This section looks among 12 crystals of space group Fm-3m that contain oxygen for one whose density lies within 0.10 g/cm³ of 7.05 g/cm³. Each candidate was calculated in turn with revPBE in SIESTA 5.4.2.

The search draws on the known mean atomic mass of each candidate, given in this table.

```
candidate,mean atomic mass (u)
Ba2ZrRuO6,56.3
ZrHfPb2O6,78.0
ZrTiPb2O6,64.9
Sr2HfSnO6,56.8
WMoO6,47.0
HfSnPb2O6,80.8
Ba2ZrTiO6,51.0
Ba2HfTiO6,59.7
Sr2TiSnO6,43.8
Sr2TiTaO6,50.0
Ba2CaOsO6,60.1
Ba2TiSnO6,53.7
```

For crystals of space group Fm-3m that contain oxygen, earlier results indicate that the density is mostly higher where the mean atomic mass is higher. I chose the candidates accordingly.

I began with Sr2TiSnO6, which gave 5.44 g/cm³.

To bring the value up, I chose Ba2HfTiO6, whose mean atomic mass is higher at 59.7 u. Its result was 7.00 g/cm³.

This crystal is the one that was sought, and the search ended after two runs.